Searching films with (101) faces that contain silicon for a target surface energy

Which of 10 films with (101) faces that contain silicon has a surface energy of 2.00 J/m², within 0.06 J/m²? This is found by calculations with PET-OMat-S in UPET 0.3.1, one candidate at a time. The mean nearest-neighbour distance of each candidate is known from earlier calculations. The values are listed below.

| candidate | crystal structure | film | mean nearest-neighbour distance (Å) |
|---|---|---|---|
| Cu2SiO4(101) | I-42m | 3.9 Å | 1.703 |
| NiSi(101) | P4/mmm | 10.1 Å | 2.406 |
| CeFe2Si2(101) | I4/mmm | 10.9 Å | 2.360 |
| Zr2Si(101) | I4/mcm | 8.2 Å | 2.723 |
| EuCo2Si2(101) | I4/mmm | 3.6 Å | 2.346 |
| PtSi4(101) | P4/nbm | 3.6 Å | 2.408 |
| Re2Si(101) | I4/mmm | 11.1 Å | 2.527 |
| WSi2(101) | I4/mmm | 6.0 Å | 2.564 |
| Co2NiSi6(101) | I4/mmm | 14.8 Å | 2.299 |
| NiRuSi4(101) | P4/mmm | 9.6 Å | 2.352 |

Earlier results are available for films with (101) faces that contain silicon. They show that those with a larger mean nearest-neighbour distance mostly have a higher surface energy, and the candidates are chosen accordingly.

A first calculation is made for WSi2(101). It gives 2.13 J/m². The value is too high. The next candidate, Re2Si(101), has a smaller mean nearest-neighbour distance (2.527 Å). For it, 3.11 J/m² is obtained. The rule of thumb fails for Re2Si(101). Its result lies further from the target. The mean nearest-neighbour distance alone is not enough. The search proceeds. Since the value is too high, the search moves to Co2NiSi6(101), whose mean nearest-neighbour distance is smaller at 2.299 Å. Its result is 1.57 J/m². The last two results are joined by a straight line. It meets the target near a mean nearest-neighbour distance of 2.363 Å. So CeFe2Si2(101) is taken, at 2.360 Å, and gives 2.02 J/m². The crystal sought has therefore been found.